The question is at which thickness of a hydrogen-capped film with (11-20) faces the ionisation energy of Ge3Sn (R3m) reaches 4.660 eV, within 0.010 eV. Calculations with PBE in GPAW are used to answer it. No settings other than 6.4, 8.5, 10.6 and 12.7 Å can be run.

At 8.5 Å, the first calculation gives 4.515 eV. Since the value is too low and one run gives no trend, a further run follows at 10.6 Å. It gives 4.441 eV. The value moved away from the target. A run on the opposite side, at 6.4 Å, gives 4.665 eV. This lies within the tolerance of the target, and the search ends.